Search over biaxial strain in the (0001) plane for TiSe (NiAs type). Goal: density of states near the Fermi level = 0.57 states/eV per atom within 0.01 states/eV per atom. Runs: r2SCAN+rVV10, the unnamed code. Runs are available only at -2.4, -1.2, 0, +1.2 and +2.4 %.

Initial setting +1.2 %, result 0.68 states/eV per atom.

Too high. One run does not show the direction, so a second run at +2.4 %: 0.78 states/eV per atom.

Estimate by straight line: -0.1 %. Next run at 0 %: 0.61 states/eV per atom.

Continue further, to -2.4 %: 0.48 states/eV per atom.

From a linear fit to the last two runs, target near -0.7 %. Closest setting -1.2 % gives 0.54 states/eV per atom.

Between -1.2 % and 0 %, which are neighbours among the available settings, the result passes 0.57 states/eV per atom, but neither run is within tolerance. Best available: -1.2 %, 0.54 states/eV per atom. Estimated crossing by linear interpolation: about -0.7 %.